The pressure at which TiCoSb (half-Heusler) reaches the mean nearest-neighbour distance I was after

For TiCoSb (half-Heusler), I searched for the pressure that sets its mean nearest-neighbour distance to 2.5005 Å, within 0.0010 Å, using r2SCAN+rVV10 in VASP. I could only run the calculations at 0, 2, 4 and 6 GPa, so the answer has to come from those settings.

I started at 4 GPa and got 2.5095 Å.

So far the value was too high. It is well established that pressure usually brings the atoms closer together, so the next setting to try was 6 GPa, and it gave 2.5002 Å.

This falls within the tolerance, and I stopped there.

Interpolated between the runs, the point of exactly 2.5005 Å comes at about 5.94 GPa.